# Finding the pressure that gives AlInCdO4 (R3m) the wanted mean nearest-neighbour distance

I want to find the pressure at which AlInCdO4 (R3m) has a mean nearest-neighbour distance of 2.0100 Å, to within 0.0010 Å. The runs use PBE in SIESTA. The calculations can be set up at 0, 1.5, 3, 4.5 and 6 GPa, and at no other settings.

The first run, at 0 GPa, gives 2.0255 Å. So far the result is too high. It is known that pressure usually brings the atoms closer together. That points to 3 GPa as the next setting, and it gives 2.0128 Å. That moved toward the target without reaching it. Going further, to 6 GPa, gives 2.0009 Å. Between 3 GPa and 6 GPa the value passes the target, so 4.5 GPa is next. It gives 2.0068 Å. The available settings do not allow a result within the tolerance of the target. The two neighbours 3 GPa and 4.5 GPa bracket the target of 2.0100 Å, but both miss it. The better of them is 3 GPa, with 2.0128 Å. Drawing a straight line between their results, the target is reached at about 3.7 GPa.